The volume per atom of RbCl (rock salt) depends on the share of Cl replaced by Br. We look for the share of Cl replaced by Br at which it equals 35.15 Å³, within 0.30 Å³. All runs use PET-OMAD-S in UPET. The calculations are limited to the settings 0, 25, 50, 75 and 100 %.

We begin at 25 %. The result is 36.40 Å³.

We are above the target. To find the direction, we make a second run at 75 %. It yields 38.92 Å³.

A straight line through the last two runs reaches the target at about 0 %. The nearest available setting is 0 %. It gives 35.02 Å³.

That is close enough to 35.15 Å³. No further run is needed.